Workflow record: in-plane stress of HfTiV2O8 (Cmm2) controlled by biaxial strain in the (010) plane

This search looked for the biaxial strain in the (010) plane that brought the in-plane stress of HfTiV2O8 (Cmm2) to 6.3 GPa, with a tolerance of 1.0 GPa, using PBEsol in VASP. Calculations could be carried out only at -2, -1, +1 and +2 %.

The first run, at +2 %, gave 10.8 GPa.

Because more stretching needs more tensile stress, a result that was too high indicated which side to search next. The workflow ran +1 % and obtained 5.8 GPa. This met the tolerance, and no further runs were needed. In total, two runs were made.